## A crystal with a set band gap, sought among crystals that contain indium

Target: a band gap of 2.023 eV, within 0.060 eV, among 13 crystals that contain indium. Each candidate is calculated in turn with PBE0@PBE in GPAW. A separate r2SCAN relaxation preceded these calculations. Known in advance for all candidates is the mean atomic mass, given in the following table.

```json
[
  {"candidate": "YIn2N3 (C2/c)", "mean atomic mass (u)": 60},
  {"candidate": "InP (wurtzite)", "mean atomic mass (u)": 73},
  {"candidate": "AlIn2P3 (I-4m2)", "mean atomic mass (u)": 58},
  {"candidate": "InAlSb2 (P3m1)", "mean atomic mass (u)": 96},
  {"candidate": "AlGa3InSb4As (Cm)", "mean atomic mass (u)": 91},
  {"candidate": "AlInP2 (P-4m2)", "mean atomic mass (u)": 51},
  {"candidate": "Rb2InAgCl6 (Fm-3m)", "mean atomic mass (u)": 61},
  {"candidate": "Ga2InBN4 (P3m1)", "mean atomic mass (u)": 40},
  {"candidate": "Al5InAs5P (Cm)", "mean atomic mass (u)": 55},
  {"candidate": "AlIn5N6 (P31m)", "mean atomic mass (u)": 57},
  {"candidate": "Al2InBP4 (P3m1)", "mean atomic mass (u)": 38},
  {"candidate": "AlIn4As4P (Cm)", "mean atomic mass (u)": 82},
  {"candidate": "AlIn2Sb3 (Imm2)", "mean atomic mass (u)": 104}
]
```

Previous results for crystals that contain indium indicate that a higher mean atomic mass mostly comes with a smaller band gap. Candidates were chosen with this in mind.

First candidate: Rb2InAgCl6. Result: 3.135 eV. The value lies above the target. A higher mean atomic mass is therefore sought, and InAlSb2, at 96 u, gives 1.578 eV. A linear estimate from the last two results places the target near a mean atomic mass of 86 u. The closest remaining candidate, AlIn4As4P at 82 u, gives 1.450 eV. For AlIn4As4P, the result went the wrong way, contrary to expectation from the mean atomic mass. Other factors evidently play a part. The search is continued. To bring the result up, InP is calculated next, with a lower mean atomic mass of 73 u. It gives 2.018 eV. This crystal is the one sought, and the search ends.